The lattice parameter c of Al3NiPt (P3m1) is to reach 4.9488 Å within 0.0060 Å. The pressure needed is found by calculations with r2SCAN in VASP. Runs are possible only at 0, 4, 8, 12 and 16 GPa.

At 0 GPa: 5.0431 Å. The value so far is too high. Since pressure usually shortens the lattice parameters, the next setting is 8 GPa, which gives 4.9766 Å. A straight line through the last two runs reaches the target at about 11.3 GPa. The nearest available setting, 12 GPa, gives 4.9479 Å. The search is complete after three runs, as this result lies within tolerance.

Runs in chronological order:

| pressure (GPa) | c (Å) |
|---|---|
| 0 | 5.0431 |
| 8 | 4.9766 |
| 12 | 4.9479 |